At which biaxial strain in the (111) plane does the density of CuPd (CsCl type) reach 10.695 g/cm³, within 0.010 g/cm³? This was determined with r2SCAN calculations in VASP. Runs are restricted to -1.5, -1, -0.5 and 0 %.

The search begins at -1.5 %, where the result is 10.820 g/cm³. Given that stretching a crystal usually lowers its density, and that the value so far is too high, the next setting is -1 %. It gives 10.756 g/cm³. Next, -0.5 % is chosen as the available setting nearest to -0.52 %, where a straight line through the last two results meets the target. It gives 10.690 g/cm³. The result meets the target of 10.695 g/cm³ within the tolerance, which ends the search.

For reference, the runs discussed above are summarized below in chronological order.

```
strain (%),density (g/cm³)
-1.5,10.820
-1,10.756
-0.5,10.690
```